Which pressure gives Mn3Al6NiCu2 (P2/m) the lattice parameter a we want

This search looks for the pressure that gives Mn3Al6NiCu2 (P2/m) a lattice parameter a of 6.9287 Å, within 0.0100 Å. All runs use SevenNet-0 in SevenNet. Only a fixed set of settings is available for runs, namely 0, 1.5, 3, 4.5 and 6 GPa.

We start at 0 GPa and get 7.0065 Å. The value so far is too high. Since pressure usually shortens the lattice parameters, the next setting to try is 3 GPa, and it gives 6.8560 Å.

A straight line through the last two runs reaches the target at about 1.6 GPa. The nearest available setting is 1.5 GPa, which gives 6.9282 Å. The target of 6.9287 Å is met within the tolerance, and the search ends here.